Using PBEsol in VASP 6.6.1, I searched for the strain along [010] under uniaxial stress that brings the volume per atom of CuIrWMo (Pmm2) to 14.261 Å³, within 0.010 Å³. The available settings are -1, 0, +1 and +2 %. No runs are possible between or beyond these values.

At 0 %, the first run gave 14.126 Å³.

The current value is too low. Stretching a crystal usually gives it more volume, so I chose +1 % as the next setting. It gave 14.192 Å³.

The last two runs put the target at about +2.0 % on a straight line. At +2 %, the nearest available setting, I got 14.263 Å³.

Since this lies within the tolerance, no further runs were needed. The search took three runs in total.